We look for the biaxial strain in the (10-10) plane that brings the mean nearest-neighbour distance of Ta5P6 (P6_3/mcm) to 2.4790 Å (tolerance 0.0005 Å), calculating with MACE-MPA-0 in MACE. Runs are restricted to 0, +0.75, +1.5 and +2.25 %, and no other settings can be requested.

A first run at 0 % yields 2.4682 Å. The value so far is too low. Since stretching a crystal usually moves its atoms apart, the next setting is +1.5 %, which gives 2.4752 Å.

The last two runs, joined by a straight line, point to about +2.31 %. The closest setting we can use is +2.25 %, giving 2.4788 Å. That is close enough to the target of 2.4790 Å, and no further runs are needed.